# Setting the mean nearest-neighbour distance of YSc2Ga2N5 (Imm2) by means of strain along [001] under uniaxial stress

This section looks for the strain along [001] under uniaxial stress that gives YSc2Ga2N5 (Imm2) a mean nearest-neighbour distance of 2.154 Å, within 0.001 Å. All runs use PET-OMAD-S+D3(BJ) in UPET. Calculations are available only at -1.6, -0.8, 0, +0.8 and +1.6 %.

A first calculation at 0 % yields 2.157 Å. A result that is too high calls for a change of setting. The change is chosen because stretching a crystal usually moves its atoms apart. −0.8 % is taken next. It yields 2.152 Å. The target is 2.154 Å. It lies between the results of −0.8 % and 0 %, which are next to each other. Neither is close enough. The best available setting is −0.8 %, giving 2.152 Å. Interpolating between the two gives about −0.48 %.